## A wanted band gap within a set of crystals that contain arsenic

We have 15 crystals that contain arsenic and want one with a band gap of 0.96 eV, give or take 0.04 eV. The band gap is calculated with LDA (VWN), using FLEUR, for one crystal at a time. The crystal structures were relaxed beforehand with a different method, r2SCAN. To guide the search we use the mean atomic mass, already known for each candidate and listed below.

| candidate | structure | mean atomic mass (u) |
|---|---|---|
| B2AsP | P-4m2 | 31.88 |
| InSbAsN | P3m1 | 81.38 |
| Al2GaAs3 | P3m1 | 58.08 |
| GaAs | zinc blende | 72.32 |
| ZrHf3AsC3 | Pmmm | 92.21 |
| InAs | zinc blende | 94.87 |
| Ga3As2P | Cc | 65.00 |
| WAs | I4_1md | 129.38 |
| Ga3AlAs4 | I-42m | 66.98 |
| In4SbAsP2 | P-42m | 89.74 |
| Al2BAs3 | P3m1 | 48.26 |
| Al5AsP4 | I-4 | 33.37 |
| In2AsP | P-4m2 | 83.88 |
| AlIn3As2P2 | Cmm2 | 72.90 |
| In3SbAs2 | P2/m | 102.68 |

Among crystals that contain arsenic, a higher mean atomic mass has mostly gone with a smaller band gap in earlier results. This tells us where to look first.

1. The first candidate is Ga3As2P, and its band gap comes out as 0.68 eV.
2. To bring the result up, we pick a crystal with a lower mean atomic mass, namely Al2BAs3 at 48.26 u. The calculation gives 0.43 eV.
3. The result for Al2BAs3 moved away from the target, against the rule of thumb. So mean atomic mass is not all that counts, and we carry on with the search. To bring the result up, we pick a crystal with a lower mean atomic mass, namely B2AsP at 31.88 u. The calculation gives 0.95 eV.

This crystal meets the target of 0.96 eV within the tolerance, so it is the one we were looking for. The search took three runs.